Selecting a crystal with a target minimum direct gap from crystals of three elements

From 9 crystals of three elements, a crystal with a minimum direct gap of 3.617 eV, within 0.200 eV, was sought. Each candidate was calculated individually with SCAN in VASP. Prior to these calculations, the structures were relaxed with PBEsol. The following table gives the mean atomic mass of each candidate, which was available beforehand.

```
candidate  structure  mean atomic mass (u)
Si3Ge5Sn2      I-4m2                    68
MgSiN2         I-42d                    20
MgSiN2          R-3m                    20
Al3P2N        Cmc2_1                    26
ScAlN2          P3m1                    25
Cd5PbS6         P3m1                    80
ZrSiO4         F-43m                    31
Si3CO8          C2/m                    19
ZrHfO4          R-3m                    56
```

The choice was guided by earlier results for crystals of three elements, in which a higher mean atomic mass mostly went with a smaller minimum direct gap. The search began with Si3Ge5Sn2, which gave 0.297 eV. As the last result was too low, the search moved to a lower mean atomic mass and took ScAlN2 (25 u), giving 3.707 eV. This value agreed with the target of 3.617 eV within the tolerance, and the crystal was taken as the one sought.